Finding the biaxial strain in the (010) plane that gives SnSe (Cmcm) a chosen mean nearest-neighbour distance

The goal is the biaxial strain in the (010) plane at which SnSe (Cmcm) has a mean nearest-neighbour distance of 2.732 Å, to within 0.001 Å. Each run uses rev-vdW-DF2 in Quantum ESPRESSO. Calculations can be done for -0.8, 0, +0.8 and +1.6 % and for no other setting.

We start at 0 % and get 2.737 Å. The result lies above the target. Which way to move is not yet clear, so a second run follows at −0.8 %. It gives 2.744 Å.

The linear estimate from the last two runs is about +0.57 %. We take +0.8 %, the nearest available, and obtain 2.731 Å. Close enough to the target of 2.732 Å. The search ends after three runs.